### Searching crystals of four elements for a target maximum zone-centre phonon frequency without LO shift

The task is to find, among 11 crystals of four elements, the one with a maximum zone-centre phonon frequency without LO shift of 340 cm⁻¹ within 20 cm⁻¹. Calculations with PET-OMat-S in UPET treat the candidates one by one.

The following table gives the volume per atom of each candidate from earlier calculations.

| candidate | volume per atom (Å³) |
|---|---|
| Ga4InSb3P2 (R3m) | 27.4 |
| Si5Ge4Sn3C4 (Pm) | 17.6 |
| CoCuGe2O6 (R3) | 10.2 |
| Ga4SbAs2N (Pmm2) | 21.4 |
| Mg2Fe3Co3C2 (P4mm) | 10.9 |
| TiCoNiSi3 (R3m) | 13.8 |
| Zr3HfC2N2 (Pmm2) | 12.5 |
| AlCoNiPt (Pmm2) | 12.7 |
| GaCoAgSb (Pmn2_1) | 17.6 |
| AlIn4Sb4As (Imm2) | 33.8 |
| Sn7Te3Se3S (Cm) | 30.0 |

The search relies on a trend from earlier results for crystals of four elements: where the volume per atom is larger, the maximum zone-centre phonon frequency without LO shift is mostly lower. The search starts with Sn7Te3Se3S, whose maximum zone-centre phonon frequency without LO shift comes out at 177 cm⁻¹. That is too low, so the next candidate has a smaller volume per atom: Ga4SbAs2N, with a volume per atom of 21.4 Å³. It gives 515 cm⁻¹. A straight line through the last two results puts the target at a volume per atom of about 25.9 Å³. Among the remaining candidates, Ga4InSb3P2 comes nearest (27.4 Å³) and gives 332 cm⁻¹. This crystal meets the target of 340 cm⁻¹, so no further candidate follows.